The aim here is to find the biaxial strain in the (001) plane at which the density of CdHgTeSe (Pmm2) reaches 6.644 g/cm³, to within 0.007 g/cm³. This was done with calculations using PBE in GPAW. In practice, runs were possible at the following settings and no others: -3, -2, -1 and 0 %.

At 0 %, the first calculation gives 6.500 g/cm³. It is known that stretching a crystal usually lowers its density. As the result up to this point was too low, this pointed towards -2 %, which gave 6.591 g/cm³. A straight line through the last two runs reaches the target at about -3.2 %. The nearest available setting is -3 %, which gives 6.642 g/cm³. The result is within the tolerance of the target, so the search finished after three runs.

A summary of each run, in the sequence in which they were made, is given in the table below.

| strain (%) | density (g/cm³) |
|---|---|
| 0 | 6.500 |
| -2 | 6.591 |
| -3 | 6.642 |